# Adjustment of biaxial strain in the (0001) plane to obtain a prescribed mean nearest-neighbour distance for Si6SnPb (R3m)

This section describes a search for the biaxial strain in the (0001) plane that brings the mean nearest-neighbour distance of Si6SnPb (R3m) to 2.4424 Å, with a tolerance of 0.0010 Å. All runs use PBE in GPAW. The available settings are limited to -1.5, -1, -0.5 and 0 %, and no runs are possible at other values.

The first run is made at 0 % and gives 2.4669 Å. The value obtained so far is too high. Since stretching a crystal usually moves its atoms apart, the next run is made with -1 %, which gives 2.4504 Å.

A linear estimate places the target at about -1.48 %. Since -1.5 % is the nearest setting available, the next run is made there, with a result of 2.4423 Å. The search therefore ends, the target of 2.4424 Å having been reached within the tolerance after three runs.